This section determines the share of N replaced by C that brings the distance to the site's neighbours of Sc3In2N5 (C2/m) to 2.2845 Å, to within 0.0010 Å, using MACE-MPA-0+D3(BJ) as implemented in MACE. Calculations are available only at the settings 0, 6.67, 10 and 20 %.

A first calculation at 6.67 % gives a value of 2.2676 Å. A second point is needed, as the value is too low but one run cannot show which way to go. At 10 %, the result is 2.2696 Å.

Since the previous step was in the right direction but too short, the search goes further, to 20 %, where the result is 2.2849 Å. That result is within the tolerance, and the search is complete after three runs. Exactly 2.2845 Å would correspond, by interpolation between the runs, to about 19.74 %.